## Crystals that contain cobalt: locating a crystal with a chosen quasiparticle mass enhancement

Target: a quasiparticle mass enhancement of 1.84, within 0.08. Candidates: 10 crystals that contain cobalt. Method: PBEsol+DMFT in w2dynamics, one candidate per run. The structures come from an earlier relaxation with r2SCAN. The calculations assume a paramagnet at 600 K.

The maximum instantaneous d-shell moment of the candidates, from earlier calculations, is listed below.

| candidate | structure | max. instantaneous moment of a d shell (μB) |
|---|---|---|
| CoW | CsCl type | 1.59 |
| Al4CoNi | P4/mmm | 1.31 |
| Al4CoCu | C2/m | 1.34 |
| YFeCo | Imma | 2.32 |
| CoW | P4/mmm | 1.47 |
| V6CoRh | Pm-3 | 1.88 |
| LuInCo2 | Pmma | 1.62 |
| Fe7Co | Fm-3m | 2.34 |
| CoPt | P4/mmm | 1.85 |
| Ti2Co3Pt3 | R-3m | 1.59 |

Earlier results for crystals that contain cobalt show that a larger maximum instantaneous d-shell moment mostly goes with a larger quasiparticle mass enhancement. This guides the choice.

For Al4CoCu, the first candidate, the quasiparticle mass enhancement is 1.13. Below the target, the search moves to a larger maximum instantaneous d-shell moment and takes LuInCo2 (1.62 μB). This gives 2.42. A straight line through the last two results puts the target at a maximum instantaneous d-shell moment of about 1.49 μB. Of the remaining candidates, CoW (P4/mmm) comes nearest, at 1.47 μB. It gives 1.28. Since this is too low, a crystal with a larger maximum instantaneous d-shell moment is taken next: CoW (CsCl type), with a maximum instantaneous d-shell moment of 1.59 μB, which gives 1.86. It meets the target within the tolerance. The search ends after four runs.